## Determination of the share of In replaced by Al at which YSc4In3N8 (Pm) attains a specified formation energy

Calculations with SevenNet-l3i5 in SevenNet 0.13.0 are used to establish the share of In replaced by Al that gives YSc4In3N8 (Pm) a formation energy of -1.34 eV/atom, to within 0.02 eV/atom. The available settings are restricted to 0, 33.3, 66.7 and 100 %.

A first calculation is made at 100 %, with the result -1.51 eV/atom.

The first run was made at an extreme of the available settings, and the value obtained was too low. Only the settings on one side therefore remain, and 33.3 % is taken next. It gives -1.20 eV/atom.

A linear estimate from the last two results places the target near 63 %. The closest setting available is 66.7 %, which yields -1.35 eV/atom.

The target of -1.34 eV/atom is thus reached within the tolerance, and the search ends here.